### Crystals of space group F-43m and their band gaps: finding the one we needed

The question was which of 12 crystals of space group F-43m had a band gap of 3.438 eV, within 0.100 eV. We calculated the band gap one candidate at a time, with PW91 in VASP 6.6.1. Earlier calculations had already given us the volume per atom of all the candidates. They are listed here.

```
candidate,volume per atom (Å³)
TaMnAlCo,13.11
BaSrZrSnO6,14.54
Mg2SeS,24.87
TaTeS,25.12
MoTeS,22.94
Si5GeN8,8.71
PtTeS,25.93
SrCaOsH6,11.52
CaLiPb2,28.99
NiCuAgSn,15.48
Hf5GeN8,12.84
CaLiSn2,26.59
```

We relied on a trend from earlier results for crystals of space group F-43m: a larger volume per atom mostly came with a smaller band gap. The first candidate was PtTeS, and its band gap came out as 0.654 eV. With the result below the target, we chose Hf5GeN8, which had a smaller volume per atom at 12.84 Å³, and got 0.724 eV. The value was too low. Next came Si5GeN8, a crystal with a smaller volume per atom (8.71 Å³), and it gave 3.479 eV. Si5GeN8 met the target with 3.479 eV, after three runs.